Finding a prescribed maximum zone-centre phonon frequency without LO shift within crystals that contain phosphorus

We look among 12 crystals that contain phosphorus for one with a maximum zone-centre phonon frequency without LO shift of 443.58 cm⁻¹, within 7.00 cm⁻¹. The candidates are calculated one after the other with r2SCAN, using the unnamed plane-wave code.

For each candidate, the volume per atom is already known from previous calculations. These values are collected below.

```
candidate          volume per atom (Å³)
AlIn5As3P3 (P3m1)                  26.1
AlGaIn2P4 (P-4m2)                  22.9
In5As4P (Imm2)                     27.9
ZrCoP2 (P4/nmm)                    14.3
AlIn3As2P2 (R3m)                   25.7
Sr2ZnAsP (Cmc2_1)                  26.3
AlGa3P4 (Amm2)                     20.3
Ga5InP6 (P3m1)                     21.1
In4Sb3P (P-43m)                    32.6
In4SbAsP2 (Pm)                     28.7
InP (Pa-3)                         23.6
AlP (zinc blende)                  20.6
```

The choice is guided by earlier results for crystals that contain phosphorus, in which those with a larger volume per atom mostly have a lower maximum zone-centre phonon frequency without LO shift.

We start with In4SbAsP2. Its maximum zone-centre phonon frequency without LO shift is 303.33 cm⁻¹.

That is too low, so the next candidate is a crystal with a smaller volume per atom: AlGa3P4, whose volume per atom is 20.3 Å³. It gives 441.86 cm⁻¹.

This crystal meets the requirement, and the search is complete.